At which biaxial strain in the (0001) plane does the mean nearest-neighbour distance of Ge2SnPbTe5 (P3m1) reach 2.9884 Å? A deviation of 0.0010 Å is allowed. The runs use rev-vdW-DF2 in VASP. The settings at which a calculation may be performed are restricted to 0, +1, +2 and +3 %.

The first result is 2.9690 Å. It comes from the run at 0 %. So far the result was too low. It is known that stretching a crystal usually moves its atoms apart. That pointed to +2 % as the next setting. The run gave 2.9879 Å. This is within the tolerance. The search ends here.